Which of 10 crystals that contain zirconium has a formation energy of −1.5053 eV/atom, within 0.1000 eV/atom? We calculate the formation energy with SevenNet-0 in SevenNet, one candidate at a time. From earlier calculations, the candidates have the following values of mean nearest-neighbour distance.

```
candidate	structure	mean nearest-neighbour distance (Å)
ZrTi2N3	I4/mmm	2.1186
BaZrAl2O6	R32	2.0133
ZrHf2N2	R3m	2.2679
ZrHf2TiSe8	I-42m	2.6177
ZrSnO4	P2_1/c	2.0999
Sr2ZrTiO6	Pmm2	2.0922
ZrWSi2	Pmc2_1	2.5810
ZrMn2	P6_3/mmc	2.5906
ZrRuPb2O6	R3m	2.1089
ZrTiW2Si4	Pmm2	2.5856
```

The choice of candidate is guided by earlier results for crystals that contain zirconium, in which a larger mean nearest-neighbour distance mostly came with a higher formation energy.

1. The first candidate is ZrTi2N3, with a formation energy of −1.7210 eV/atom.
2. That is too low. Moving to a larger mean nearest-neighbour distance, we take ZrHf2N2, whose mean nearest-neighbour distance is 2.2679 Å. Its result is −1.4815 eV/atom.

That is close enough to −1.5053 eV/atom, and the search among the crystals is complete.